We search for the biaxial strain in the (001) plane that brings the density of CdSiAs2 (I-42d) to 4.72 g/cm³. The tolerance is 0.01 g/cm³. All runs use PBE in VASP 6.6.1. The runs are limited to 0, +1.5, +3 and +4.5 %.

The search begins with a run at +1.5 %, which gives 4.81 g/cm³. The value so far is too high. We know that stretching a crystal usually lowers its density. This points to +3 % as the next setting. It gives 4.76 g/cm³. A straight line through the two latest points suggests +4.2 %. Running at +4.5 %, as close as the settings allow, gives 4.72 g/cm³. This falls within the tolerance of the target value, 4.72 g/cm³. The search ends after three runs.